The effective hole mass of MgTa2O6 (P4_2/mnm) is to be brought to 1.835 mₑ, within 0.007 mₑ, by choosing the strain along [001] under uniaxial stress. The calculations use SIESTA 5.4.2 with PBE. The crystal structures had been relaxed beforehand with PBEsol. Calculations can be done at -1.6, -0.8, 0 and +0.8 % and at no other setting.

The search begins at 0 %, with a result of 1.856 mₑ. With the value too high and the direction unknown after one run, the next run is at +0.8 %. It yields 1.823 mₑ. The results for the adjacent settings 0 % and +0.8 % enclose 1.835 mₑ, yet each lies outside the tolerance. The closest result belongs to +0.8 % and amounts to 1.823 mₑ. Joining the two results by a straight line gives an estimate of about +0.51 % for the target.